### Searching among crystals of space group R3m for a target effective electron mass

Out of 9 crystals of space group R3m, I looked for one with an effective electron mass of 0.472 mₑ, within 0.020 mₑ. Each candidate was calculated in turn using r2SCAN-L in VASP. Earlier calculations give the band gap for every candidate, as shown in the following table.

| candidate | band gap (eV) |
|---|---|
| BaPH | 1.0 |
| B5SbAs4 | 0.9 |
| BaAsH | 0.9 |
| B5As4P | 1.3 |
| Sc2CdO4 | 2.4 |
| Sc2ZnO4 | 2.9 |
| AlGaB2N4 | 3.0 |
| MgSc2O4 | 3.0 |
| BaSbH | 0.6 |

Among crystals of space group R3m, previous results show that the effective electron mass is mostly larger where the band gap is larger, so the choice was guided by the band gap.

First, BaAsH was calculated, and the result is 0.437 mₑ. Since the result is too low, I moved to BaPH, whose band gap is larger at 1.0 eV, and this gives 0.461 mₑ. This lies close enough to the target of 0.472 mₑ, so the search ended with this crystal after two runs.